**Selecting from crystals of space group I-42m by mean nearest-neighbour distance**

Using VASP with PBE, candidates from 10 crystals of space group I-42m are calculated one by one until one has a mean nearest-neighbour distance of 2.7427 Å within 0.0300 Å. Known values of mean atomic mass for the candidates are as follows.

```
candidate	mean atomic mass (u)
Zr3HfSe8	90
Rb3TaSe4	94
Li3BiTe4	93
AlGaIn2N4	48
Rb3NbSe4	83
Li2Cu2MoS4	41
ZrHf2SnO8	58
La2MoO6	52
KTaAg2S4	71
Rb3VSe4	78
```

Guiding the choice is a trend from earlier results for crystals of space group I-42m: those with a higher mean atomic mass mostly have a larger mean nearest-neighbour distance.

Starting with AlGaIn2N4 gives 1.9959 Å. With the value too low, Li3BiTe4 is tried next for its higher mean atomic mass of 93 u. Result: 2.7552 Å. That matches the target of 2.7427 Å, so this is the crystal the search was looking for. Total: two runs.